You want to know which of 8 crystals of space group P-4m2 that contain phosphorus comes to a lattice parameter a of 4.29 Å, give or take 0.03 Å. I work through them one at a time with LAK in VASP. Here is the known mean atomic mass of every candidate.

```json
[
  {"candidate": "Al2SbP", "mean atomic mass (u)": 52},
  {"candidate": "AlInP2", "mean atomic mass (u)": 51},
  {"candidate": "In2PN", "mean atomic mass (u)": 69},
  {"candidate": "Ga2PN", "mean atomic mass (u)": 46},
  {"candidate": "Al2PN", "mean atomic mass (u)": 25},
  {"candidate": "B2PN", "mean atomic mass (u)": 17},
  {"candidate": "In2AsP", "mean atomic mass (u)": 84},
  {"candidate": "ZnPbP2", "mean atomic mass (u)": 84}
]
```

I let earlier results for crystals of space group P-4m2 that contain phosphorus guide the choice. In those, the lattice parameter a is mostly larger where the mean atomic mass is higher.

First comes AlInP2. Its lattice parameter a is 4.04 Å. That is too low, so I take a crystal with a higher mean atomic mass next: Al2SbP, whose mean atomic mass is 52 u. It gives 4.15 Å. Too low, so I move to a higher mean atomic mass. In2PN has 69 u and comes out at 3.90 Å. The value for In2PN moves away from the target, which shows that the mean atomic mass is not the whole story. Since the result lies below the target, I pick In2AsP, whose mean atomic mass is higher at 84 u. It gives 4.31 Å. It falls within the tolerance, so this crystal is the one, found after four runs.